**The volume per atom of FeNiPt2 (Pmm2) as a function of share of Pt replaced by Co**

At which share of Pt replaced by Co does the volume per atom of FeNiPt2 (Pmm2) reach 13.3 Å³, within 0.1 Å³? I answer this question with calculations using PBEsol in VASP 6.6.1. Calculations are available only at the following settings: 0, 25, 50, 75 and 100 %.

The first run, at 25 %, gives 12.6 Å³. As the value is too low and its dependence on the setting is not yet known, I made a second run at 50 %. It gives 11.9 Å³. I reversed course and ran at 0 %, on the other side, because the previous step had gone the wrong way. The result there is 13.3 Å³. The result falls within the tolerance, and three runs were enough to reach it.